Which crystal should we pick? The candidates are 12 crystals of three elements. The goal is a longitudinal speed of sound of 6.842 km/s, within 0.200 km/s. We compute the longitudinal speed of sound of each candidate separately, with SevenNet-0 in SevenNet 0.13.0.

The table below lists the volume per atom for each candidate. These values come from earlier calculations.

```
candidate,structure,volume per atom (Å³)
LiAlSe2,R3m,23.6
CaGeO3,cubic perovskite,10.9
ErHgSn,half-Heusler,27.2
Sr3PbO4,Pm-3m,17.8
ZrNb3N4,P-6m2,11.2
Th8CdCu3,P422,26.7
MgWO4,Cmcm,14.0
In2Co3Bi2,C2/m,19.2
Ga2SiO5,Pnma,11.7
Sc6InN7,R-3m,11.7
In6As5P,Cm,29.0
CuAuSn2,P-3m1,21.3
```

Among crystals of three elements, a larger volume per atom mostly goes with a lower longitudinal speed of sound. This guides our choice. The first candidate is CaGeO3. Its longitudinal speed of sound comes out at 8.048 km/s. Above the target, so the next candidate should have a larger volume per atom. MgWO4, at 14.0 Å³, gives 4.128 km/s. Since the value is too low, a crystal with a smaller volume per atom is chosen next. This is ZrNb3N4, with 11.2 Å³, and it gives 7.417 km/s. Since the value exceeds the target, the next candidate should have a larger volume per atom. This is Ga2SiO5, at 11.7 Å³, which yields 6.913 km/s. We have found the crystal we were looking for. The search is over.